The band gap of 9 crystals of space group F-43m is calculated one by one with LDA in FLEUR until one comes within 0.10 eV of 2.21 eV. The crystal structures had been relaxed with PBEsol before these calculations. The candidates are listed below together with their known mean atomic masses.

| candidate | mean atomic mass (u) |
|---|---|
| HfSi5N8 | 30.8 |
| AlCu2Ru | 63.8 |
| Si5PbN8 | 32.8 |
| ZrSi5N8 | 24.6 |
| MgSc4ZnO8 | 28.4 |
| AlNiCuAg | 64.3 |
| TiSi5N8 | 21.5 |
| TaCoW2 | 151.9 |
| MnNiRhSn | 83.8 |

Since earlier results for crystals of space group F-43m show that those with a higher mean atomic mass mostly have a smaller band gap, the mean atomic mass of each candidate offered a guide to where its band gap would lie.

ZrSi5N8 is calculated first. Its band gap is 3.10 eV. The result is too high. Turning to a higher mean atomic mass, the next candidate is AlCu2Ru (63.8 u), which gives 0.00 eV. The last two results, joined by a straight line, point to a mean atomic mass of about 35.9 u. Running Si5PbN8 (32.8 u), the nearest remaining, gives 2.26 eV. This is the crystal sought, since its result meets the target of 2.21 eV.